At which biaxial strain in the (001) plane would the maximum zone-centre phonon frequency without LO shift of MgAg (CsCl type) come to 192.14 cm⁻¹, within 0.90 cm⁻¹? This was determined by PBE calculations in Quantum ESPRESSO. Only the settings -1.5, 0, +1.5 and +3 % were available for the runs.

A first calculation was made at 0 %. The result was 195.69 cm⁻¹. Being too high, the first result alone did not indicate which way to move. A second run at +3 % gave 185.34 cm⁻¹. A linear estimate from the last two runs put the target at about +1.0 %, so the next run was made at the nearest available setting, +1.5 %. It gave 192.27 cm⁻¹. This was within the tolerance of the target, and the search ended after three runs.